The candidates are 10 crystals that contain nickel, and the target is a mean nearest-neighbour distance of 2.6340 Å, within 0.0080 Å. Calculations with LDA in the unnamed code treat them one at a time. The table gives the known mean atomic mass of every candidate.

```
candidate	mean atomic mass (u)
Ni2CuAu5 (P2/m)	146
NiPtGe2 (Pmn2_1)	100
NiIrSi (half-Heusler)	93
FeNi (P4/mmm)	57
NiRuSi2 (P2_1)	54
CoNi3Si8 (P4/mmm)	38
Al3Ni5 (Cmmm)	47
VNi4Mo (Pmmn)	64
Ni2Cu3Au3 (P2/m)	112
Ta3Co2NiSi3 (P3m1)	89
```

For crystals that contain nickel, earlier results link a higher mean atomic mass with a larger mean nearest-neighbour distance in most cases, which indicates where to look next.

1. The first candidate is NiPtGe2, with a mean nearest-neighbour distance of 2.3967 Å.
2. With the result below the target, the search moves to a higher mean atomic mass and takes Ni2CuAu5 (146 u), which gives 2.6315 Å.

The search therefore ends here, with this crystal as the one sought.